**Tuning the formation energy of SnH5CI3N2 (Amm2) by varying the share of I replaced by Br**

Using LDA in VASP 6.6.1, we searched for the share of I replaced by Br at which SnH5CI3N2 (Amm2) has a formation energy of -0.58 eV/atom, within 0.01 eV/atom. Only 0, 33.3, 66.7 and 100 % are available as settings for the runs.

A first calculation at 100 % yields -0.67 eV/atom. The first run, at one end of the range of settings, gave a value below the target. All remaining settings lay on one side of it. We therefore ran 33.3 % next, which gave -0.61 eV/atom. The target was not yet reached, so we went on to 0 %. It gives -0.58 eV/atom. The result is close enough to -0.58 eV/atom, so no further runs were needed.